The aim was to find, among 12 crystals of three elements, a crystal with an elastic constant C11 of 269 GPa within 10 GPa. Calculations used LDA in the unnamed plane-wave code, one candidate after another.

Earlier calculations provide the volume per atom for all candidates. The table lists them.

\begin{tabular}{lrr}
\hline
candidate & structure & volume per atom (Å³) \\
\hline
NiRuSi & half-Heusler & 13.22 \\
Al3InN4 & Pm-3m & 9.38 \\
Mn3Ge2Pb & P6/mmm & 15.24 \\
SiSn3C4 & P-43m & 14.02 \\
Zn5CdTe6 & P3m1 & 27.89 \\
ReMoO6 & P4/mmm & 13.11 \\
Li8TiO6 & P6\_3cm & 8.96 \\
ScTiN2 & P4/mmm & 9.87 \\
MgGeO3 & R-3 & 9.47 \\
Ga2InN3 & P3m1 & 12.34 \\
Sc2GaCo & P4/mmm & 15.78 \\
InMo3S3 & P6\_3/m & 18.46 \\
\hline
\end{tabular}

For crystals of three elements, earlier results show that the elastic constant C11 is mostly lower where the volume per atom is larger. The search made use of this. We began with Sc2GaCo, which gives 158 GPa. The value is too low. The next candidate, Ga2InN3, has a smaller volume per atom of 12.34 Å³ and gives 293 GPa. A straight line through the last two results points to a volume per atom near 12.95 Å³. The nearest candidate left is ReMoO6 (13.11 Å³), and it gives 422 GPa. For ReMoO6, the value went the wrong way. The volume per atom alone does not decide the result. To lower the result, we chose Mn3Ge2Pb, whose volume per atom is larger (15.24 Å³). This gives 275 GPa. This is the crystal that was sought.